# A search over biaxial strain in the (100) plane for a chosen strain normal to the plane of NbPd3 (I4/mmm)

Calculations with PBEsol in GPAW were used to determine at which biaxial strain in the (100) plane the strain normal to the plane of NbPd3 (I4/mmm) came to −1.483 %, within 0.300 %. Runs could be performed only at -2.4, -1.2, +1.2 and +2.4 %.

Starting at −2.4 %, the first result was 2.906 %. At this stage the result was too high. It is known that a crystal that is stretched in a plane usually gets thinner across it, so the search moved to −1.2 %. There the value was 1.447 %. A straight line through the last two runs reached the target at about +1.2 %. The nearest available setting was +1.2 %, which gave −1.457 %. The search was therefore finished, having reached −1.483 % within the tolerance.

The table below collects every run from this section, in the order in which they were performed.

| strain (%) | normal strain (%) |
|---|---|
| −2.4 | 2.906 |
| −1.2 | 1.447 |
| 1.2 | −1.457 |